For Al4Ga2AsP5 (Cm), the biaxial strain in the (001) plane is changed until the volume per atom is 21.32 Å³, within 0.04 Å³. All runs are done with r2SCAN in VASP. Only the values 0, +1, +2 and +3 % can be sampled in the calculations.

A first run at 0 % yields 20.79 Å³.

The value so far is too low. We know that stretching a crystal usually gives it more volume. The next run therefore used +1 %. It gave 21.04 Å³.

A straight line through the last two runs reaches the target at about +2.1 %. The nearest available setting is +2 %, which gives 21.30 Å³.

This result lies close enough to the target of 21.32 Å³. The search stops after three runs.